This entry follows a search among 9 crystals of four elements for a reflectance at 589 nm of 26 %, to within 1 %. Each candidate was calculated in turn with mBJ in VASP. The geometries used here come from an earlier relaxation with r2SCAN, not with the method that produced the tabulated values.

Below, each candidate is listed with its minimum direct gap as found in earlier calculations.

```
candidate           minimum direct gap (eV)
ZrTiPb2O6 (P4/mmm)                    2.413
TaNbIn2O8 (P2)                        4.588
AlGa4In3N8 (Pm)                       1.866
Mg4ZnHgO6 (P-3m1)                     1.996
AlGa4In3P8 (Pm)                       1.781
Y2TaNbO8 (P2)                         4.530
YScC3N6 (Cm)                          3.204
LuScC3N6 (Cm)                         3.242
Mg4ZnCdO6 (P-3m1)                     3.704
```

Within crystals of four elements, the minimum direct gap and the reflectance at 589 nm have mostly moved in opposite directions in earlier results: a larger minimum direct gap, a lower reflectance at 589 nm. That helps decide where to look.

1. First in line is TaNbIn2O8. Its reflectance at 589 nm is 12 %.
2. The result lies below the target. We therefore moved to a smaller minimum direct gap and tried AlGa4In3P8 (1.781 eV), which gives 26 %.

So this is the crystal we were after, and no further candidates need checking.